For Pt2Si (I4/mmm), we look for the biaxial strain in the (001) plane at which the Fermi velocity comes to 11.04 ×10⁵ m/s within 0.07 ×10⁵ m/s. All runs use LDA and are done in VASP. Runs can be done at -1, -0.5, 0, +0.5 and +1 %, but not at any setting in between or beyond.

We start at +0.5 % and get 10.14 ×10⁵ m/s. The value is below the target, but one run alone cannot tell us which way to move. A second run at −0.5 % gives 10.91 ×10⁵ m/s. The direction was right, but the step fell short. Continuing to −1 % gives 11.08 ×10⁵ m/s. This result is close enough, so no further runs are needed. If we interpolate between the runs, the value of exactly 11.04 ×10⁵ m/s falls at about −0.882 %.